## Finding a crystal with a wanted elastic constant C33 among crystals that contain carbon

The question here is which of 9 crystals that contain carbon has an elastic constant C33 of 250.2 GPa, within 20.0 GPa. The elastic constant C33 is calculated one candidate at a time with MACE-MPA-0 in MACE.

For each candidate, the volume per atom has been calculated before, and the values are given in the table below.

```
candidate,structure,volume per atom (Å³)
TiTaNb2C3,R3m,12.34
LiTiCo6C2,P4/mmm,10.45
Nb4MoCN4,P3m1,10.89
VW4C5,P-6m2,10.08
Ti2Si3C5,R3m,11.66
ZrHfAl4C5,R3m,12.08
ZrSiC2,P3m1,13.43
ZrSi5Ge2C4,R3,14.05
NbCrAlC,P6_3mc,12.99
```

For crystals that contain carbon, previous calculations suggest that a larger volume per atom usually goes together with a smaller value of the elastic constant C33. The search made use of this trend.

The search starts with TiTaNb2C3, which gives 315.8 GPa. The value is too high. The next choice is therefore NbCrAlC, which has a larger volume per atom of 12.99 Å³, and its result is 285.5 GPa. A straight line through the two latest results points to a volume per atom near 13.75 Å³. The remaining candidate closest to this is ZrSi5Ge2C4 (14.05 Å³). The calculation yields 232.5 GPa. This is within the tolerance of the target, so this crystal is the one that was looked for.